Among 11 crystals of 5 elements, the aim is to find one whose shear modulus is 18 GPa, within 2 GPa. Each candidate is calculated in turn with SevenNet-l3i5 using SevenNet 0.13.0. The following values of mean nearest-neighbour distance come from earlier calculations on the candidates.

```
candidate	structure	mean nearest-neighbour distance (Å)
TiV3Co2Pd2Si4	Pm	2.3741
AlGaIn2Te3Se	Immm	2.8684
ZrHfTiNbO8	P2	2.0163
Sc2AlGaIn2N6	Cm	2.0118
TaNb2Co3SiGe2	Amm2	2.4552
Al2GaInSb2As2	Pm	2.5689
BaSr2CdFe2O6	Cm	2.1962
Al2Ga2InSb4As	Cm	2.6363
Al3Ga5Te2Se2S4	P1	2.3790
CdCu2SiSe2S2	Fmm2	2.2974
BaSrTiSnO6	Pmm2	2.1336
```

The choice is guided by a trend seen in earlier results for crystals of 5 elements: those with a larger mean nearest-neighbour distance mostly show a lower shear modulus. The calculation for ZrHfTiNbO8, the first candidate, gives 32 GPa. The result is above the target. The next candidate, BaSrTiSnO6, has a larger mean nearest-neighbour distance of 2.1336 Å and gives 82 GPa. Contrary to the rule of thumb, BaSrTiSnO6 took the value further from the target. The mean nearest-neighbour distance is evidently not the only factor, and the search goes on. Since the value is too high, the search turns to a larger mean nearest-neighbour distance, choosing Al2Ga2InSb4As (2.6363 Å). It gives 18 GPa. This crystal is the one that was looked for, so the search ends after three runs.